This search goes through 17 crystals of space group Im-3m that contain fluorine looking for a lattice parameter a of 7.73 Å, within 0.04 Å. We run PBE+U in VASP 6.6.1 on one candidate at a time.

The table gives the known mean atomic mass of each candidate.

| candidate | mean atomic mass (u) |
|---|---|
| Na4ZnNi3F12 | 28.1 |
| Na4ZnFe3F12 | 27.6 |
| K4NiCu3F12 | 31.7 |
| Rb4ZnNi3F12 | 40.6 |
| Cs4MnCu3F12 | 50.3 |
| Na4MnCu3F12 | 28.3 |
| Rb4MgMn3F12 | 37.9 |
| Mn3PF12 | 26.5 |
| Rb4MgCo3F12 | 38.5 |
| Na4MgFe3F12 | 25.6 |
| K4Mn3ZnF12 | 30.7 |
| Mn3NF12 | 25.4 |
| Mn3SbF12 | 32.2 |
| Ni3NF12 | 26.1 |
| Cr3BiF12 | 37.1 |
| Mn3AsF12 | 29.2 |
| Ni3AsF12 | 29.9 |

We lean on earlier results for crystals of space group Im-3m that contain fluorine, in which a higher mean atomic mass mostly goes together with a larger lattice parameter a.

Our first calculation, for Cs4MnCu3F12, gives 8.58 Å. The value is too high, so we went for Ni3AsF12, which has a lower mean atomic mass of 29.9 u. It gives 7.73 Å. That matches the target of 7.73 Å, so this crystal is our answer and the search is done.